The aim is to find the biaxial strain in the (0001) plane at which Mo2TeSe2S (P3m1) has a band gap of 0.67 eV, within 0.04 eV. The runs were made with HSE03 in VASP. The calculations start from structures that had been relaxed beforehand with r2SCAN+rVV10. The choice is limited to 0, +1, +2 and +3 %, since these are the only settings at which runs can be made.

Starting at 0 %, the calculation gives 0.74 eV.

The first run used a setting at one end of the available range, and its result was too high. Only settings on one side of it remain, so the next run uses +1 %, which gives 0.55 eV.

No setting reaches the target of 0.67 eV. The neighbouring settings 0 % and +1 % give results on either side of it, but neither lies within the tolerance. The closer of the two is 0 %, with 0.74 eV. A straight line between the two results crosses the target at about +0.4 %.